Selecting one of the crystals of space group Pm-3m by its maximum zone-centre phonon frequency without LO shift

I looked for a crystal among 12 crystals of space group Pm-3m with a maximum zone-centre phonon frequency without LO shift of 483.94 cm⁻¹, within 10.00 cm⁻¹, calculating the maximum zone-centre phonon frequency without LO shift for one candidate at a time with PET-MAD-S 1.6 in UPET.

Earlier calculations provide the volume per atom for each candidate, as listed in the following table.

| candidate | volume per atom (Å³) |
|---|---|
| Sr3SnO | 27.4 |
| Ca3SnO | 22.4 |
| Ca3SiO | 20.7 |
| Ca3PI3 | 33.6 |
| Ca3GeO | 20.8 |
| Y4PSe3 | 23.6 |
| La4SbAs3 | 30.7 |
| Lu3AlC | 20.7 |
| Sc3PbB | 20.4 |
| Ti3InN4 | 10.4 |
| Ca3PF3 | 21.0 |
| Ca3PbO | 22.7 |

For crystals of space group Pm-3m, earlier calculations show that the maximum zone-centre phonon frequency without LO shift mostly falls as the volume per atom rises: a larger volume per atom usually comes with a lower maximum zone-centre phonon frequency without LO shift. This guided my choice.

The maximum zone-centre phonon frequency without LO shift of Ca3GeO, the first candidate, is 342.94 cm⁻¹. Because this is too low, I picked Ti3InN4 next, with a smaller volume per atom (10.4 Å³). The calculation yields 614.20 cm⁻¹. Since the result exceeds the target, the next candidate has a larger volume per atom. I took Sc3PbB (20.4 Å³) and obtained 479.16 cm⁻¹. That is within the tolerance of the target, and I stopped the search at this crystal.